The question addressed is which strain along [001] under uniaxial stress brings the band gap of GaInO3 (Cm) to 2.740 eV, within 0.007 eV. Answers are obtained from HSE06@PBE calculations carried out in GPAW. The crystal structures used in these calculations had previously been relaxed with PBEsol. Calculations are available only at the following settings: -1.6, -0.8, 0, +0.8 and +1.6 %.

Starting at 0 %, one obtains 2.721 eV. The value is too low. Since one run alone does not indicate the direction, a further calculation is performed at +0.8 %. It yields 2.692 eV. A linear estimate from the last two runs places the target near -0.52 %. The closest setting available is -0.8 %, which yields 2.756 eV. The settings -0.8 % and 0 % are neighbours, and the target of 2.740 eV lies between their results, but neither result is within the tolerance. The closer of the two is -0.8 %, with 2.756 eV. A linear interpolation between them reaches the target at about -0.43 %.